For TiAl (P4/mmm), we are looking for the pressure that gives a transverse speed of sound of 4.292 km/s within 0.004 km/s. Each run is a PBEsol calculation in Quantum ESPRESSO. The available settings are 0, 2, 4, 6 and 8 GPa, and nothing in between can be run.

At 0 GPa, the starting point, the result is 4.265 km/s. A value that is too low from the very end of the range narrows things down to one side. Our next run therefore used 4 GPa, and it returned 4.318 km/s. Following a straight line through the last two runs, the target should be near 2.0 GPa. At 2 GPa, the nearest setting available, we get 4.294 km/s. This meets the target of 4.292 km/s within the tolerance, and the search is finished.